Finding the share of Se replaced by S that gives GaSe (R3m) a set volume per atom

At which share of Se replaced by S would the volume per atom of GaSe (R3m) come to 22.026 Å³, within 0.200 Å³? We answered this with LDA runs in CP2K 2026.2. The available runs covered 0, 25, 50, 75 and 100 % and no other settings.

At 0 %, the first result was 23.697 Å³.

With the first run at one end of the range and its value too high, the remaining settings all lay on one side. We ran 25 % next and obtained 22.906 Å³.

A straight line through the last two runs reached the target at about 53 %. The nearest available setting was 50 %, which gave 22.160 Å³.

This met the target of 22.026 Å³ within the tolerance after three runs in total.

The following table records each run in the sequence in which it was performed.

| share replaced (%) | volume per atom (Å³) |
|---|---|
| 0 | 23.697 |
| 25 | 22.906 |
| 50 | 22.160 |